Among 16 crystals of space group R3m that contain nitrogen, one with a bulk modulus of 121 GPa (within 7 GPa) is sought. Candidates are calculated one after the other with MACE-MPA-0 in MACE.

For each candidate, formation energy is already known from earlier calculations and is listed here:

\begin{tabular}{lr}
\hline
candidate & formation energy (eV/atom) \\
\hline
ZrVSiN & -0.775 \\
Al4Ga4As3PN4 & -0.363 \\
Y2ScGaN4 & -1.289 \\
Y2Sc2AlN5 & -1.606 \\
Al4Ga4AsP3N4 & -0.424 \\
ZrMoCN & -0.746 \\
Ga7As3PN3 & -0.158 \\
Ga5As2P2N & -0.261 \\
CdGeN2 & 0.251 \\
HfMoCN & -0.815 \\
YSc2AlN4 & -1.620 \\
ScAlIn2N4 & -0.588 \\
Ga5AsP3N & -0.294 \\
LuSc3AlN5 & -1.753 \\
HfTi2Ta2N5 & -1.457 \\
In5As4N & -0.064 \\
\hline
\end{tabular}

Previous results on crystals of space group R3m that contain nitrogen were used as a guide. For these, a higher formation energy has mostly been accompanied by a lower bulk modulus. The search begins with HfMoCN. Its bulk modulus comes out as 242 GPa. The value is too high. A candidate with a higher formation energy, In5As4N at −0.064 eV/atom, was calculated next and yields 59 GPa. A linear estimate from the last two results places the target near a formation energy of −0.318 eV/atom. The closest remaining candidate is Ga5AsP3N, at −0.294 eV/atom, which gives 79 GPa. Taking the last two results as a straight line, the target corresponds to a formation energy of roughly −0.777 eV/atom. ZrVSiN (−0.775 eV/atom) is the nearest remaining candidate, and 124 GPa is obtained for it. For ZrVSiN, 124 GPa is obtained, close enough to 121 GPa, so the search ends after four runs.